To identify which of 10 crystals of space group P1 reaches a band gap of 2.5 eV within 0.2 eV, the band gap is calculated candidate by candidate with PBEsol as implemented in Quantum ESPRESSO.

Earlier calculations provide the mean nearest-neighbour distance for each candidate, as summarized below.

```
candidate	mean nearest-neighbour distance (Å)
HfSiGeO6	1.6983
Ru3OsGeSn3	2.5583
Si2GeN4	1.7479
ScAl4GaIn2O12	1.8308
AlIn4SbAsP3	2.4997
AlIn4SbAs3P	2.5297
TiSi2GeN4O2	1.7039
CsAlSiO4	1.8335
BPSO3	1.5600
Li3AlGa2S3O3	2.0123
```

For crystals of space group P1, it is known from earlier results that the band gap is mostly smaller where the mean nearest-neighbour distance is larger. This relation served as a guide in the search. Calculation of HfSiGeO6 as the first candidate yields 4.5 eV. To lower the result, a crystal with a larger mean nearest-neighbour distance is selected: Li3AlGa2S3O3 (2.0123 Å). Its calculation yields 2.4 eV. This crystal is therefore the one that was sought, and the search was concluded after two runs.